### A screen of crystals of the CsCl type for a chosen maximum zone-centre phonon frequency without LO shift

We search 8 crystals of the CsCl type for one with a maximum zone-centre phonon frequency without LO shift of 211.57 cm⁻¹, within 8.00 cm⁻¹, computing candidates one by one with LDA in VASP. For each candidate, the bulk modulus from earlier calculations is as follows.

| candidate | bulk modulus (GPa) |
|---|---|
| CsCl | 25.0 |
| InRh | 190.6 |
| CaHg | 49.7 |
| AlCo | 207.5 |
| LiAg | 59.0 |
| VCr | 256.4 |
| VMo | 257.1 |
| ZnCu | 151.9 |

Earlier results for crystals of the CsCl type show that those with a higher bulk modulus mostly have a higher maximum zone-centre phonon frequency without LO shift. This guides the choice of candidates.

The first candidate is CaHg, with a maximum zone-centre phonon frequency without LO shift of 141.41 cm⁻¹.

With the result too low, we turn to ZnCu, which has a higher bulk modulus (151.9 GPa). Result: 216.61 cm⁻¹.

This crystal is the one sought, so the search ends after two runs.